**A search among crystals of the NiAs type for a given maximum zone-centre phonon frequency without LO shift**

The question here is which of 8 crystals of the NiAs type has a maximum zone-centre phonon frequency without LO shift of 241.7 cm⁻¹, within 4.0 cm⁻¹, where the maximum zone-centre phonon frequency without LO shift is calculated with PBEsol in VASP 6.6.1 one candidate at a time. We start from the bulk modulus of each candidate, which earlier calculations provide, as shown in the following table.

```
candidate,bulk modulus (GPa)
NbAs,173.0
CoTe,135.5
NbSe,165.3
LaTe,58.7
AuSn,90.4
ScTe,70.2
RhTe,145.6
BP,166.6
```

To pick candidates, we rely on what earlier results for crystals of the NiAs type show: those with a higher bulk modulus mostly also have a higher maximum zone-centre phonon frequency without LO shift. A first calculation for BP gives a maximum zone-centre phonon frequency without LO shift of 397.5 cm⁻¹. That is too high, so a crystal with a lower bulk modulus is next: ScTe, whose bulk modulus is 70.2 GPa. It gives 228.8 cm⁻¹. A linear estimate based on the last two results points to a bulk modulus of about 77.6 GPa. Among the candidates still open, AuSn (90.4 GPa) is nearest, giving 163.2 cm⁻¹. The value for AuSn moved against the expected direction, so the bulk modulus is not all that counts here. We proceed with the remaining candidates. Because the result is too low, we choose CoTe next, whose bulk modulus of 135.5 GPa is higher. Its value is 243.9 cm⁻¹. That matches the target of 241.7 cm⁻¹ closely enough, and this crystal is the one the search was after.